**HfO2 (P2_1/c): setting the volume per atom with the strain along [001] under uniaxial stress**

We want to find the strain along [001] under uniaxial stress at which HfO2 (P2_1/c) has a volume per atom of 11.364 Å³, give or take 0.010 Å³. To find it, we run PET-MAD-S 1.6 calculations in UPET. The available settings are limited to -3, -2, -1 and 0 %.

The first calculation is done at 0 %. It comes out at 11.571 Å³. Our current value is too high, and stretching a crystal usually gives it more volume. The search therefore moves to −2 %, which gives 11.437 Å³. From a straight line through the previous two runs, the estimate is about −3.1 %. The next run is at −3 %, as near to it as we can get, giving 11.359 Å³. The result is close enough to the target, so we are done after three runs.